Among 10 crystals that contain aluminium, one with a minimum direct gap of 8.975 eV to within 0.300 eV is sought. Candidates are calculated one after another, using r2SCAN+D3(BJ) in GPAW. The crystal structures had been relaxed beforehand with PBEsol.

For each candidate, the mean atomic mass is known in advance. The values are as follows.

| candidate | mean atomic mass (u) |
|---|---|
| Al6SbAs3P2 (Cm) | 47.5 |
| AlGaPN (Cm) | 35.4 |
| AlGaInN3 (P3m1) | 42.3 |
| LiZnAlF6 (P312) | 23.7 |
| CaLiAlF6 (P312) | 20.9 |
| LaAl2BiO6 (R32) | 49.8 |
| AlCuO2 (R-3m) | 30.6 |
| AlB2AsP2 (I-4m2) | 30.9 |
| Al2InAsP2 (Imm2) | 50.9 |
| Al2Ga2SbAs3 (Amm2) | 67.5 |

Among crystals that contain aluminium, a higher mean atomic mass has in earlier results mostly gone with a smaller minimum direct gap, and the choice is made accordingly.

For the first candidate, AlCuO2, the minimum direct gap comes out as 2.876 eV. Since the value falls short of the target, the search moves to a lower mean atomic mass and takes CaLiAlF6 (20.9 u). Its result is 8.886 eV. The value is within the tolerance of the target, so this is the crystal that was looked for, and two runs were needed.